Identifying a candidate with the required maximum zone-centre phonon frequency without LO shift among crystals of three elements

This section searches 15 crystals of three elements for one with a maximum zone-centre phonon frequency without LO shift of 635.4 cm⁻¹ within 30.0 cm⁻¹. Each candidate's maximum zone-centre phonon frequency without LO shift is calculated in turn with PET-OMAD-S, using UPET.

Earlier calculations give the following values of volume per atom for the candidates.

| candidate | structure | volume per atom (Å³) |
|---|---|---|
| ScTaS2 | P-6m2 | 19.29 |
| Y2CdS4 | I-42d | 23.51 |
| LiZnPt2 | P4/mmm | 13.12 |
| Cd3HgS4 | P3m1 | 24.89 |
| Mg2TeS | P3m1 | 27.49 |
| AuPdSn8 | C222 | 24.13 |
| TaCu3S4 | P-43m | 20.05 |
| In6As5P | P3m1 | 27.78 |
| KNbO3 | R3m | 12.87 |
| V3In3N8 | Pm | 14.49 |
| ZrSi5N8 | I-4 | 10.56 |
| Pb2SeS | P3m1 | 33.25 |
| AlGaNi2 | Heusler | 11.78 |
| HfTiN2 | C2/m | 10.42 |
| ZnSiSb2 | I-42d | 27.07 |

In earlier work on crystals of three elements, those with a larger volume per atom were mostly found to have a lower maximum zone-centre phonon frequency without LO shift. Candidates are picked with this in mind.

The search starts with KNbO3, which gives 554.5 cm⁻¹. With the value below the target, a candidate with a smaller volume per atom is needed, and HfTiN2 (10.42 Å³) gives 632.0 cm⁻¹. This meets the target of 635.4 cm⁻¹ to within tolerance, and the search among the crystals ends.